## Crystals of space group P4_2/mnm that contain iron: selection of a candidate by formation energy

Among 11 crystals of space group P4_2/mnm that contain iron, one with a formation energy within 0.030 eV/atom of -0.187 eV/atom is sought. Calculations are performed with PBE in VASP 6.6.1 for a single candidate at a time.

The candidates and their volume per atom, as known from earlier calculations, are given in the table below.

```
candidate  volume per atom (Å³)
ErZrZnFe2                  17.6
HoFe4P2                    12.6
LuGa2Fe4                   14.5
ZrFe4P2                    12.2
GaFeHg2                    20.1
TmFe4As2                   14.2
LaFe4Sn2                   18.7
CaFe4P2                    12.7
YFe4As2                    14.4
ZrFe4Sb2                   16.0
ZrFe4As2                   13.6
```

Among crystals of space group P4_2/mnm that contain iron, a larger volume per atom has in earlier results mostly gone with a higher formation energy, and the selection is guided accordingly. The first calculation, for TmFe4As2, gives -0.426 eV/atom. This is too low, so a crystal with a larger volume per atom is taken next. The choice is ZrFe4Sb2, with a volume per atom of 16.0 Å³, and it gives -0.096 eV/atom. The value is above the target. A smaller volume per atom is therefore sought, and LuGa2Fe4 (14.5 Å³) is calculated next, giving -0.178 eV/atom. The search among the crystals is therefore complete, with this crystal meeting the target of -0.187 eV/atom.